Calculations with VASP at the PBEsol level are employed to determine the share of Y replaced by Al at which the volume per atom of YF3 (ReO3 type) equals 18.35 Å³ within 0.40 Å³. Calculations are available only at 0, 25, 50, 75 and 100 %, so the answer has to be drawn from these settings.

At 0 %, the initial calculation yields 20.30 Å³. A value that is too high at the very end of the range leaves only the settings on one side to be tried, and the search accordingly moved to 50 %, where the result was 16.03 Å³. On a linear estimate the target lies at about 23 %, and at 25 %, the nearest setting available, one obtains 18.23 Å³. This lies within the tolerance, and the search ended there.